For AlAs (zinc blende), which biaxial strain in the (110) plane brings the density to 3.75 g/cm³, give or take 0.01 g/cm³? We find out by running PBEsol in ABINIT. In this set of calculations, runs are possible at -2.4, -1.6, -0.8 and 0 % and nowhere in between.

At 0 %, the first result is 3.70 g/cm³.

The current value is too low. From physics, stretching a crystal usually lowers its density, so the search moves on to −1.6 %. The result is 3.79 g/cm³.

Going by a straight line through the two latest runs, the target sits at about −0.89 %. We run at −0.8 % and obtain 3.75 g/cm³.

That is within the tolerance, so the search ends here after three runs.

All runs so far, listed in the order they were done:

```
strain (%)  density (g/cm³)
0                      3.70
−1.6                   3.79
−0.8                   3.75
```